Looking through crystals of space group I-4m2 for the right effective hole mass

In this example we search 12 crystals of space group I-4m2 for one with an effective hole mass of 4.992 mₑ, within 0.090 mₑ. Each candidate's effective hole mass is calculated in turn with PBEsol in GPAW 26.7.0.

Here is the band gap of each candidate, as found in earlier calculations.

| candidate | band gap (eV) |
|---|---|
| CsKAgBiI4Br2 | 0.7 |
| MgZn3Cd4Te8 | 0.9 |
| RbScH4 | 0.5 |
| RbInH4 | 3.2 |
| B3AsP2 | 1.1 |
| ZrTi2GeO8 | 1.8 |
| YTaGe2O8 | 3.6 |
| NbGaO4 | 1.7 |
| Zn8Te4Se3S | 0.9 |
| Lu2H2C | 0.5 |
| Al2InP2N | 0.3 |
| CsAlF4 | 6.7 |

In earlier results for crystals of space group I-4m2, the band gap and the effective hole mass mostly rise together, with a larger band gap going with a larger effective hole mass. This tells us which candidate to pick.

The first candidate is Zn8Te4Se3S. Its effective hole mass comes out as 0.196 mₑ.

Since the value is too low, we look for a larger band gap. CsAlF4 has 6.7 eV, and its result is 5.029 mₑ.

The result is near enough to 4.992 mₑ, and this crystal is the one we wanted.